Question: at which shear strain between [110] and [001] does the band gap of BaLiF3 (cubic perovskite) reach 6.516 eV, within 0.006 eV? Calculations with LDA in FLEUR answer it. Structures come from an earlier relaxation with PBEsol. Calculations can be done at 0, +1.5, +3 and +4.5 % and at no other settings.

Starting at 0 % gives 6.594 eV. Because the first run already sits at the end of the available range and its result is too high, the search continues on the one remaining side with +3 %, which yields 6.516 eV. This meets the target of 6.516 eV within tolerance, and no further runs are needed.